Search over share of Ga replaced by Al for GaInN2 (Pm): the formation energy should come to −0.56 eV/atom within 0.02 eV/atom. Calculations: SevenNet-0, SevenNet 0.13.0. Only the settings 0, 25, 50, 75 and 100 % are open for runs.

Initial setting 75 % gives −0.50 eV/atom. Above target. To find the direction, a second run at 100 %: −0.60 eV/atom. Result of the search: no suitable setting. The neighbouring settings 75 % and 100 % give results on either side of −0.56 eV/atom, both outside the tolerance. 100 % comes closest, with −0.60 eV/atom. On a straight line between the two results, −0.56 eV/atom is reached at about 90 %.